Goal: find the strain along [001] under uniaxial stress at which the density of LaB6 (Pm-3m) reaches 4.799 g/cm³, within 0.006 g/cm³. Calculations with r2SCAN in GPAW are used to answer this. Only -1.5, -0.75, 0, +0.75 and +1.5 % are available as settings for the runs.

Starting point 0 % yields 4.734 g/cm³. With the value too low and the fact that stretching a crystal usually lowers its density, -0.75 % is the next setting to run. It yields 4.766 g/cm³.

From the last two runs, a linear estimate gives roughly -1.52 %. The closest setting that can be run is -1.5 %, and it yields 4.798 g/cm³. This meets the tolerance. Search finished.